**V2Mn2O7 (C2/m): determination of the biaxial strain in the (100) plane that yields a specified density**

The aim is to find the biaxial strain in the (100) plane at which the density of V2Mn2O7 (C2/m) reaches 3.88 g/cm³, within 0.01 g/cm³. This is determined by calculations with r2SCAN in GPAW. Runs can be carried out at 0, +1, +2 and +3 % and at no other settings.

The search was started at 0 %, where a value of 3.91 g/cm³ was obtained. As the result is too high and stretching a crystal usually lowers its density, the search was moved accordingly. With +2 %, 3.84 g/cm³ was obtained.

From a straight line through the last two points, the target is expected at approximately +0.9 %, so the nearest available setting, +1 %, was used next, giving 3.88 g/cm³. The required value of 3.88 g/cm³ is reproduced within the tolerance. No further settings were tried.